Among 12 crystals that contain lanthanum, a crystal with a density of 6.064 g/cm³, within 0.080 g/cm³, is sought. Each candidate is calculated in turn with PBE+D3(BJ) using VASP 6.6.1. Known values of mean atomic mass for all candidates are given below.

\begin{tabular}{lrr}
\hline
candidate & structure & mean atomic mass (u) \\
\hline
Na2La2SbCl5 & I4/mmm & 62 \\
LaCeTeI2 & R3m & 132 \\
LaSbTe4 & P-6m2 & 129 \\
LaSbN2Cl2 & Pmm2 & 60 \\
La2HSe2I & Pmm2 & 94 \\
La2TeI2 & R-3m & 132 \\
LaVTe4 & P2/m & 117 \\
LaNdBr4 & C2/m & 100 \\
La2O3 & P-3m1 & 65 \\
LiLaH2F2 & R3m & 31 \\
LaBr2 & P6\_3/mmc & 100 \\
LiLaO2 & P4/mmm & 44 \\
\hline
\end{tabular}

As a guide, earlier data on crystals that contain lanthanum show that the density is mostly higher for those whose mean atomic mass is higher.

First, Na2La2SbCl5 is calculated. Its density is 3.110 g/cm³.

Since the value falls short of the target, a crystal with a higher mean atomic mass is chosen next. This is LaCeTeI2, at 132 u, which gives 6.019 g/cm³.

This crystal therefore meets the criterion, and the search stops after two runs.